This search covers 12 films with (110) faces, and the aim is an ionisation energy of 5.148 eV within 0.100 eV. Candidates are calculated one by one with HSE06@PBE in GPAW. All calculations start from structures previously relaxed with PBE. Each candidate's band gap, known from earlier calculations, appears in the following table.

| candidate | crystal structure | film | band gap (eV) |
|---|---|---|---|
| BaSrO2(110) | P4/mmm | 8.2 Å | 3.18 |
| SiGe(110) | zinc blende | 6.0 Å, H-capped | 2.17 |
| Ba3ZnP2S(110) | P4/mmm | 16.5 Å | 1.04 |
| ZnSe(110) | zinc blende | 6.1 Å | 2.87 |
| ZnO(110) | zinc blende | 6.5 Å | 2.95 |
| LiI(110) | rock salt | 12.8 Å | 4.66 |
| CaO(110) | rock salt | 3.4 Å | 3.72 |
| SnPb2S3(110) | I4/mmm | 6.0 Å | 1.99 |
| SiS2(110) | – | 10 Å, S at the surface | 3.57 |
| Al2B5N7(110) | – | 9 Å, Al at the surface | 1.39 |
| Ca4ZnO5(110) | I4/m | 21.1 Å | 3.69 |
| SiSn(110) | zinc blende | 4.3 Å, H-capped | 2.57 |

Earlier results for films with (110) faces show that those with a larger band gap mostly have a higher ionisation energy, and this guides the choice.

For SnPb2S3(110), the first candidate, the ionisation energy comes out as 4.743 eV. Too low. Next comes SiGe(110), whose band gap is larger, at 2.17 eV, and its result is 5.098 eV. With this result, the crystal sought has been found.